# Tuning the shortest interatomic distance of Ge (diamond) by pressure

The task is to determine the pressure that brings the shortest interatomic distance of Ge (diamond) to 2.26 Å, allowing a deviation of 0.02 Å. Each run is a PBEsol calculation in the unnamed plane-wave code. Consider only -2, -1, 0, 1.8, 4.2, 9, 18, 30, 45 and 60 GPa, since runs at any other setting are not possible here.

We begin at 0 GPa and obtain 2.46 Å. With the value too high, the next setting is chosen on the side indicated by the fact that pressure usually brings the atoms closer together. This is 30 GPa, and the result is 2.26 Å. Since this agrees with the target 2.26 Å within the tolerance, the search stops here.